Screening crystals that contain tin for a target Young's modulus

Which of 8 crystals that contain tin has a Young's modulus of 34 GPa, within 6 GPa? We calculate the Young's modulus for one candidate at a time with PET-OMAD-S in UPET 0.3.1.

For each candidate, earlier calculations supply the formation energy, shown in the table that follows.

| candidate | structure | formation energy (eV/atom) |
|---|---|---|
| Si4Ge2SnC3 | Imm2 | 0.3019 |
| Si4Ge7Sn5 | P3m1 | 0.0972 |
| KSn2PCl6 | P4/mmm | -0.5815 |
| HfSn5N8 | F-43m | -0.2210 |
| Si4Ge2SnC3 | Cm | 0.2367 |
| GeSn4PbSe6 | C2/m | -0.4152 |
| Cd6Sn2TeSe7 | Pm | -0.4376 |
| Si3Ge9Sn4 | P3m1 | 0.0688 |

The search draws on earlier results for crystals that contain tin, which show that a higher formation energy mostly comes with a higher Young's modulus. First, we calculate GeSn4PbSe6 and obtain 67 GPa. The result lies above the target. We move to a lower formation energy and take KSn2PCl6 (-0.5815 eV/atom), which yields 19 GPa. From a straight line through the two latest points, the target lies at a formation energy of about -0.5295 eV/atom. Among the rest, Cd6Sn2TeSe7 with -0.4376 eV/atom is closest. It returns 67 GPa. The search closes without a result after three runs. To reach 34 GPa, the crystal needs formation energy between -0.5815 eV/atom and -0.4376 eV/atom, according to the results so far and the search rule. The untried candidates all fall outside that range. Of the computed crystals, KSn2PCl6 gives the closest value, 19 GPa.